# Searching crystals that contain oxygen for a target minimum direct gap

Using GLLB-SC in GPAW, we calculated the minimum direct gap for one candidate at a time in order to find which of 9 crystals that contain oxygen reaches 6.743 eV within 0.200 eV. The geometries were taken from earlier relaxations performed with PBEsol. The mean atomic mass of every candidate is known in advance and is given in the following table.

```
candidate                  mean atomic mass (u)
Y2HfTiO7 (Cm)                             46.92
Li4GeO4 (Cmcm)                            18.27
YAlO3 (R-3c)                              32.78
SiO2 (Fddd)                               20.03
KCaCO3F (P-6m2)                           22.60
SrSnO3 (cubic perovskite)                 50.87
Rb2Sn2O3 (R-3m)                           65.19
HfSi2O6 (C222)                            36.74
Zr3HfO8 (Cmmm)                            48.35
```

Earlier data for crystals that contain oxygen suggest that the mean atomic mass and the minimum direct gap vary in opposite directions: where the mean atomic mass is higher, the minimum direct gap is mostly smaller. The choice of candidates followed this pattern. The search started with KCaCO3F, yielding 8.693 eV. The result lies above the target. The next candidate, HfSi2O6, has a higher mean atomic mass (36.74 u) and gave 9.418 eV. HfSi2O6 did not follow the expected trend and moved the result away from the target. Since the mean atomic mass evidently does not account for everything, further candidates were calculated. Since the value was too high, SrSnO3 was calculated next, its mean atomic mass of 50.87 u being higher. The result was 4.260 eV. A linear estimate based on the two latest results puts the target near a mean atomic mass of 44.07 u. The nearest remaining candidate is Y2HfTiO7, with 46.92 u, which yielded 6.921 eV. As the value lies within the tolerance, this is the crystal sought, found after four runs.